Suppose we want the lattice parameter c of TiWCN (R3m) to be 15.0252 Å, give or take 0.0090 Å. What pressure is needed? Calculations with r2SCAN, using VASP, will tell us. We are limited to a fixed set of settings here, namely 0, 3, 6 and 12 GPa, so no other values can be chosen.

Starting at 6 GPa, we obtain 14.9831 Å. At the moment the value is too low. It helps to recall that pressure usually shortens the lattice parameters. Following this, we choose 0 GPa, and the result is 15.0736 Å. A straight line through the last two runs reaches the target at about 3.2 GPa. The nearest setting available is 3 GPa, which gives 15.0276 Å. The result is close enough to the target value of 15.0252 Å, so no further runs are needed.